Runs with SevenNet-l3i5 in SevenNet are used to find the shear strain between [010] and [100] at which the mean nearest-neighbour distance of Al7Co3Ni2Pt2 (P2/m) equals 2.463 Å within 0.001 Å. Calculations are available only at the following settings: 0, +1.5, +3 and +4.5 %.

A first calculation at 0 % yields 2.481 Å. Starting at an extreme setting gave a value above the target. The remaining candidates therefore all lie on one side, and +3 % is tried next. The result is 2.463 Å. Here the result meets the tolerance, and the search ends.